The share of S replaced by Se that gives MoS2 (R3m) a chosen lattice parameter a

We seek the share of S replaced by Se for which the lattice parameter a of MoS2 (R3m) equals 3.2149 Å within 0.0070 Å. The calculations are done with PBE+D3(BJ) using VASP 6.6.1. Calculations could be carried out at 0, 25, 50, 87.5 and 100 % and at no other settings.

We begin at 100 %. The result is 3.2837 Å. Since the first setting lies at one end of the range, a result that is too high leaves only one side open. The search moves to 50 %. This run gives 3.2138 Å. This value meets the target of 3.2149 Å within the tolerance. The search is complete.